I looked for a crystal among 11 films that contain selenium whose ionisation energy is 6.077 eV, allowing 0.060 eV either way, using PBE in the unnamed code on one candidate at a time. For reference, here is the mean nearest-neighbour distance of every candidate from earlier calculations.

```
candidate         crystal structure                   film  mean nearest-neighbour distance (Å)
BiSeCl(010)                    Pnma                  4.2 Å                               2.5953
PbSe(001)                 rock salt                  9.4 Å                               3.0111
MgZnSeS(11-20)                 P3m1                  6.0 Å                               2.3781
ZnHg2SeS2(11-20)               P3m1                  6.2 Å                               2.4479
SnPb3Te3Se(110)              P4/mmm                 12.9 Å                               3.0234
Pb4TeSeS2(11-20)                R3m                  8.8 Å                               2.8330
InAgSe2(110)                  I-42d                 13.1 Å                               2.6100
Mg5TeSe3S(100)                 Imm2                  8.6 Å                               2.5290
Zn2SeS(11-20)                     –  8 Å, S at the surface                               2.3316
CdPbSeS(11-20)                  R3m                  8.5 Å                               2.5853
Cd5Se4S(100)                   Imm2                  8.7 Å                               2.5853
```

Among films that contain selenium, a larger mean nearest-neighbour distance has mostly gone with a lower ionisation energy in earlier results, so I let that guide which candidate to try.

My first calculation is for CdPbSeS(11-20). The result is 5.286 eV. To bring the value up I go to a smaller mean nearest-neighbour distance: Zn2SeS(11-20) at 2.3316 Å gives 6.032 eV. The result for Zn2SeS(11-20) is 6.032 eV, which meets the target. In total I made two runs.